Using VASP 6.6.1 with r2SCAN, we search for the pressure at which the density of Ag3AsSe3 (R3c) comes to 6.894 g/cm³ within 0.050 g/cm³. Runs are only possible at the following settings: 0, 1.5, 3, 4.5 and 6 GPa.

The search begins at 0 GPa, with a result of 6.306 g/cm³.

So far the value is too low. Since pressure raises the density, the next run moves to the side that this points to, with 3 GPa, and gives 6.868 g/cm³. The result falls within the tolerance, which completes the search in two runs.